**Selecting from crystals of space group P3m1 on the basis of transverse speed of sound**

To find which of 9 crystals of space group P3m1 reaches a transverse speed of sound of 2.5 km/s within 0.1 km/s, calculations with PET-OMAD-S in UPET are made candidate by candidate.

Already known for each candidate is the mean atomic mass, given in the following table.

| candidate | mean atomic mass (u) |
|---|---|
| ZrHf3Al2C2 | 88 |
| KNa5Sb2 | 50 |
| Cd2HgTe3 | 135 |
| SiGe4Sn | 73 |
| GeSn2Te2Se | 107 |
| MgZnCdTe3 | 97 |
| InAlN2 | 42 |
| Ge4SnPb | 103 |
| Nb2Si4Ge3C3 | 46 |

Since earlier results for crystals of space group P3m1 show a higher mean atomic mass mostly going with a lower transverse speed of sound, the candidates are chosen accordingly.

1. First comes Ge4SnPb, with a transverse speed of sound of 1.9 km/s.
2. The value falls short, so the choice falls on a lower mean atomic mass: SiGe4Sn (73 u) yields 2.5 km/s.

The crystal thus meets the target within the tolerance, and the search ended.